**MoSe2 (2H-MoS2 type): search over biaxial strain in the plane normal to [001] for a target band gap**

Target for MoSe2 (2H-MoS2 type): a band gap of 0.79 eV, within 0.04 eV. I change the biaxial strain in the plane normal to [001] and calculate each setting with r2SCAN+rVV10 in the unnamed plane-wave code. I can only run the calculations at -3.43, 0, +1.12, +2.08 and +4.55 %.

The first run, at 0 %, gives 0.98 eV. That is too high, and one run does not tell me which way to go, so I made a second run at -3.43 %. It gives 1.11 eV. A straight line through the last two runs reaches the target at about +5.01 %. The nearest setting available is +4.55 %, which gives 0.39 eV. The target lies between the results at 0 % and +4.55 %, so I tried +2.08 %, which lies between them. It gives 0.77 eV. Good enough: the result is within tolerance, and I made four runs in total.